Screening of crystals that contain titanium for a target formation energy

One of 11 crystals that contain titanium is to be identified whose formation energy comes to -3.05 eV/atom, within 0.10 eV/atom. The candidates are calculated in turn with PBEsol in GPAW.

Values of the mean nearest-neighbour distance are available for every candidate from prior calculations. They are given in the table.

| candidate | structure | mean nearest-neighbour distance (Å) |
|---|---|---|
| Ti3Ru7W3 | R3m | 2.573 |
| ZrTiO4 | C2/m | 1.952 |
| Ti2TaNbC4 | P4/mmm | 2.176 |
| TiNbAl2Co4 | Pmm2 | 2.478 |
| Ti2Ta2Si3Ge | Pmm2 | 2.557 |
| TiO2 | P3_221 | 1.810 |
| TiCu | Pnma | 2.553 |
| Ti3SnO8 | R-3 | 1.980 |
| BaTiO3 | I4/m | 1.976 |
| MgTiS3 | Cm | 2.372 |
| TiNiPtRu | P4mm | 2.570 |

Within crystals that contain titanium, those with a larger mean nearest-neighbour distance have in earlier results mostly shown a higher formation energy. The next candidate is chosen with this in mind. Starting with TiCu, one obtains -0.05 eV/atom. This is too high, so a crystal with a smaller mean nearest-neighbour distance is taken next: ZrTiO4, with a mean nearest-neighbour distance of 1.952 Å. It gives -3.29 eV/atom. Joining the two most recent results by a straight line indicates a mean nearest-neighbour distance of about 1.997 Å. Among those left, Ti3SnO8 (1.980 Å) lies nearest and gives -2.59 eV/atom. Being above the target, the result points to a crystal with a smaller mean nearest-neighbour distance. For BaTiO3, with 1.976 Å, the calculation gives -3.02 eV/atom. This is the crystal that was looked for, and the search stops here.